We search for the pressure that brings the volume per atom of TaNb2N3 (C2/m) to 10.273 Å³ within 0.010 Å³, using PET-OMAD-S in UPET 0.3.1. The setup permits calculations at 0, 2.5, 5 and 7.5 GPa and at no other settings.

The search begins at 2.5 GPa, which gives 10.429 Å³. The current result is too high, and pressure lowers the volume per atom. The search therefore tries 5 GPa next and obtains 10.349 Å³. A straight line through the last two runs reaches the target at about 7.4 GPa. The nearest available setting is 7.5 GPa, which gives 10.273 Å³. This lies within the tolerance around the target of 10.273 Å³, so the search stops after three runs.